Finding a crystal with a chosen work function among films with (110) faces

Here 11 films with (110) faces are checked one at a time for a work function of 5.4 eV, to within 0.1 eV, using PBEsol in VASP. Earlier calculations give the mean nearest-neighbour distance for each candidate:

| candidate | crystal structure | film | mean nearest-neighbour distance (Å) |
|---|---|---|---|
| Li5Cd2(110) | – | 11 Å, Cd at the surface | 2.85 |
| Cu2SeO(110) | – | 8 Å, O at the surface | 2.03 |
| MnPtSb(110) | half-Heusler | 4.3 Å | 2.54 |
| ZnNi2Cu(110) | Heusler | 8.0 Å | 2.42 |
| AlNi(110) | – | 10 Å, Al at the surface | 2.44 |
| LiCdAg2(110) | Heusler | 9.1 Å | 2.77 |
| TaC(110) | – | 8 Å, Ta at the surface | 2.14 |
| FeNiB2(110) | Amm2 | 5.2 Å | 1.92 |
| Ti2GaCo3(110) | – | 12 Å, Ga at the surface | 2.43 |
| TiTaSi4(110) | F222 | 8.3 Å | 2.51 |
| YPtSb(110) | half-Heusler | 9.2 Å | 2.74 |

Among films with (110) faces, a larger mean nearest-neighbour distance has mostly gone with a smaller work function in earlier results. That guides the choice here.

We start with TaC(110) and get 4.1 eV. The value falls short, so we pick FeNiB2(110), with a smaller mean nearest-neighbour distance of 1.92 Å. Its result is 5.4 eV. That matches 5.4 eV within the tolerance, so this is our crystal.